Selection of a crystal from crystals of two elements by its Young's modulus

This search covers 12 crystals of two elements. It looks for a Young's modulus of 187 GPa, within 10 GPa. Each run is a PBEsol calculation in VASP 6.6.1 for a single candidate.

The volume per atom of each candidate is known from earlier calculations. The values are listed below.

```json
[
  {"candidate": "CuRh3 (Cu3Au type)", "volume per atom (Å³)": 13.1},
  {"candidate": "SiGe5 (I-4m2)", "volume per atom (Å³)": 22.3},
  {"candidate": "MoB (I4_1/amd)", "volume per atom (Å³)": 10.2},
  {"candidate": "SrLa3 (Cu3Au type)", "volume per atom (Å³)": 37.2},
  {"candidate": "Hg2Ge (antifluorite)", "volume per atom (Å³)": 23.8},
  {"candidate": "SrTe (rock salt)", "volume per atom (Å³)": 36.2},
  {"candidate": "NbAl (Cmmm)", "volume per atom (Å³)": 16.4},
  {"candidate": "LaBr3 (P6_3/m)", "volume per atom (Å³)": 30.2},
  {"candidate": "MgF2 (rutile)", "volume per atom (Å³)": 10.9},
  {"candidate": "HgSe (rock salt)", "volume per atom (Å³)": 22.9},
  {"candidate": "CsF (rock salt)", "volume per atom (Å³)": 26.4},
  {"candidate": "CdPt3 (Cu3Au type)", "volume per atom (Å³)": 15.8}
]
```

Among crystals of two elements, a larger volume per atom mostly goes with a lower Young's modulus. Earlier results show this. The search uses it as a guide.

Run 1: MoB. Result: 535 GPa. The value lies above the target. So the next candidate should have a larger volume per atom. LaBr3 is chosen, at 30.2 Å³. Its result is 42 GPa. Linear estimate: volume per atom of about 24.3 Å³. Nearest remaining candidate: Hg2Ge, at 23.8 Å³. Result: 8 GPa. The result for Hg2Ge moved away from the target. This goes against the rule of thumb. The volume per atom is not all that counts. Since the value is too low, CuRh3 follows. Its volume per atom of 13.1 Å³ is smaller. The calculation gives 285 GPa. The last two results define a straight line. It reaches the target near a volume per atom of 16.9 Å³. NbAl is the nearest candidate left, at 16.4 Å³. It gives 193 GPa. The condition is fulfilled by this crystal. No further candidates are examined.